## The biaxial strain in the (0001) plane at which Al6Sb3As2P (P3m1) reaches a target minimum direct gap

For Al6Sb3As2P (P3m1), we search for the biaxial strain in the (0001) plane at which the minimum direct gap equals 1.79 eV within 0.01 eV. All runs use PBE0 in the unnamed code. We take the crystal structures from an earlier relaxation with PBEsol. The set of possible settings consists of 0, +0.75, +1.5 and +2.25 % and nothing in between.

The first run, at +2.25 %, gives 1.67 eV.

The run at the extreme setting returns a value below the target. This leaves settings on one side only, and the next candidate there is +1.5 %. It yields 1.71 eV.

The linear estimate from the last two runs points to about 0.00 %. We run at 0 %, the closest available setting, and obtain 1.79 eV.

With this run the target 1.79 eV is met within the tolerance. The search is complete after three runs.